The task is to find the pressure at which Sn2AsI (R-3m) has a lattice parameter a of 4.17 Å, to within 0.01 Å. Calculations with LDA, run in SIESTA 5.4.2, are used for this. Calculations are available only at the following settings: 0, 1.5, 3 and 6 GPa.

At 0 GPa, the starting point, the result is 4.26 Å.

The value so far is too high. Since pressure usually shortens the lattice parameters, the next setting is 1.5 GPa, which gives 4.22 Å.

From a linear estimate based on the last two runs, the target should be reached at roughly 3.4 GPa. The nearest available setting is 3 GPa, so the next run is made there. It gives 4.18 Å.

This is within the tolerance, so the search ends.